Among 9 crystals of space group Pmmm that contain copper, one with a density of 9.300 g/cm³, within 0.300 g/cm³, was sought. Candidates were calculated one after another with PBEsol in VASP 6.6.1. Each candidate's mean atomic mass was available in advance and is tabulated here.

| candidate | mean atomic mass (u) |
|---|---|
| InCuAgRu | 96.8 |
| Al4CoNi2Cu | 43.5 |
| CaCuSO | 37.9 |
| CdCu3 | 75.8 |
| Mn2AlCu | 50.1 |
| GaCuAgPt | 109.1 |
| AlCuRh | 64.5 |
| NbCoCuAg | 80.8 |
| CoNiCuPt | 94.1 |

Earlier data on crystals of space group Pmmm that contain copper linked a higher mean atomic mass with a higher density in most cases. This relation, limited to crystals of space group Pmmm that contain copper, directed the search.

Candidate 1, CoNiCuPt, gave a density of 13.080 g/cm³. The result lay above the target. The next candidate, AlCuRh, had a lower mean atomic mass (64.5 u) and gave 6.815 g/cm³. Linear estimate of the mean atomic mass at the target: about 76.2 u. Nearest remaining candidate: CdCu3 (75.8 u). Result: 9.389 g/cm³. It matched 9.300 g/cm³ within the tolerance, which identified it as the crystal looked for. The search took three runs.